# Screening crystals that contain gallium for a target minimum optical phonon frequency

The target is a minimum optical phonon frequency of 88.06 cm⁻¹ within 4.00 cm⁻¹. Candidates are 10 crystals that contain gallium, calculated successively with PET-OMat-S in UPET. Previously calculated bulk moduli of the candidates are given below.

```
candidate          bulk modulus (GPa)
GaFe4S8 (F-43m)                  57.5
NbGaCu4O8 (I-4m2)                70.1
Ga3As3N8 (Pm)                    89.8
Be2GaCo4Ge (R-3m)               199.3
Ga2Pd3Sb2 (C2/m)                 90.5
Ga3InSb4 (P3m1)                  40.6
Ga3In2Sb5 (R3m)                  39.8
GaSbO4 (C2/m)                   146.7
AlGa2InSb4 (Amm2)                43.0
YGaIn2N4 (Cm)                   119.1
```

For crystals that contain gallium, earlier results link a higher bulk modulus mostly to a higher minimum optical phonon frequency. This guides the selection.

1. We start with Ga3InSb4, whose minimum optical phonon frequency comes out as 28.96 cm⁻¹.
2. This is too low, so a crystal with a higher bulk modulus follows: YGaIn2N4 (119.1 GPa), giving 88.79 cm⁻¹.

This crystal meets the target of 88.06 cm⁻¹, ending the search after two runs.